For 11 films that contain titanium, a work function of 4.89 eV is sought, within 0.05 eV. One candidate at a time is calculated, using LDA in Quantum ESPRESSO 7.5. Earlier work provides mean nearest-neighbour distance for each candidate, as listed in the following table.

```json
[
  {"candidate": "Ti3O5(001)", "crystal structure": "Cmcm", "film": "14.6 Å", "mean nearest-neighbour distance (Å)": 1.88},
  {"candidate": "TiMo(010)", "crystal structure": "Cmmm", "film": "13.8 Å", "mean nearest-neighbour distance (Å)": 2.61},
  {"candidate": "TiSi(001)", "crystal structure": "Pnma", "film": "7.4 Å", "mean nearest-neighbour distance (Å)": 2.42},
  {"candidate": "Ti3NbN4(11-20)", "crystal structure": "R-3m", "film": "7.4 Å", "mean nearest-neighbour distance (Å)": 2.01},
  {"candidate": "TiNi(001)", "crystal structure": "Cmcm", "film": "18.4 Å", "mean nearest-neighbour distance (Å)": 2.47},
  {"candidate": "TiSi2(001)", "crystal structure": "Fddd", "film": "8.5 Å", "mean nearest-neighbour distance (Å)": 2.49},
  {"candidate": "TiAl2Ru3(110)", "crystal structure": "–", "film": "12 Å, Ti at the surface", "mean nearest-neighbour distance (Å)": 2.53},
  {"candidate": "Ti2CN(11-20)", "crystal structure": "R-3m", "film": "8.9 Å", "mean nearest-neighbour distance (Å)": 2.03},
  {"candidate": "TiMoN2(11-20)", "crystal structure": "P-6m2", "film": "8.6 Å", "mean nearest-neighbour distance (Å)": 2.03},
  {"candidate": "TiVCN(11-20)", "crystal structure": "R3m", "film": "4.4 Å", "mean nearest-neighbour distance (Å)": 1.97},
  {"candidate": "Ti2N(001)", "crystal structure": "I4_1/amd", "film": "6.5 Å", "mean nearest-neighbour distance (Å)": 2.02}
]
```

The choice is guided by earlier results for films that contain titanium. In these, a larger mean nearest-neighbour distance mostly went with a larger work function.

First, TiSi(001) is calculated. The result is 4.30 eV. This is too low. So a crystal with a larger mean nearest-neighbour distance is taken next: TiMo(010), with 2.61 Å. It gives 4.92 eV. This crystal is accordingly the one looked for, and no further crystals are examined.